Among 13 crystals that contain scandium, which reaches an effective electron mass of 0.282 mₑ to within 0.020 mₑ? Calculations with SIESTA 5.4.2 at the PW91 level, one crystal at a time, decide it. Relaxation of the structures was done earlier with PBEsol. Below are the band gaps of the candidates, as found in earlier calculations.

\begin{tabular}{lrr}
\hline
candidate & structure & band gap (eV) \\
\hline
Ba2ScTaO6 & P4/mmm & 1.06 \\
Sc2AlInN4 & R3m & 0.96 \\
Sc2AlGaO6 & R3 & 4.40 \\
ScZnInO4 & R3m & 2.00 \\
ScGaN2 & R-3m & 1.44 \\
YScAlN3 & I4mm & 0.34 \\
Sc4AlInN6 & C2/m & 0.94 \\
Sc2AlGaN4 & R3m & 0.72 \\
YSc2InN4 & Cmme & 0.70 \\
BaSrScTaO6 & P4\_2/mmc & 3.11 \\
YSc2InN4 & Cccm & 0.75 \\
LaScO3 & P2\_1/m & 3.97 \\
BaSc2ZrO6 & P4/mmm & 1.31 \\
\hline
\end{tabular}

The choice is guided by earlier results for crystals that contain scandium: where the band gap is larger, the effective electron mass is mostly larger.

Starting with BaSc2ZrO6, the effective electron mass comes out as 0.751 mₑ.

Since the value is too high, we pick YScAlN3 with its smaller band gap (0.34 eV) and obtain 0.196 mₑ.

A straight line through the last two results puts the target at a band gap of about 0.49 eV. Closest among those left is YSc2InN4 (Cmme) (0.70 eV), which gives 0.261 mₑ.

From a straight line through the last two points, the band gap should be near 0.82 eV. We choose YSc2InN4 (Cccm), with 0.75 eV, and obtain 0.278 mₑ.

That is within tolerance. This crystal is the one looked for, and the search ends.